### Value of the pressure for a chosen change in volume per atom in La2SO2 (P-3m1)

Calculations with PBE in CP2K are used to find the pressure that brings the change in volume per atom of La2SO2 (P-3m1) to -3.656 %, within 0.200 %. Calculations are available only at the following settings: 2, 4, 6 and 8 GPa.

The first run, at 8 GPa, gives -6.673 %. Because the first setting lay at the limit of the range and the value came out too low, only one side is left to search. The run at 4 GPa gives -3.640 %. The value falls inside the tolerance around the target, -3.656 %, and the search ends.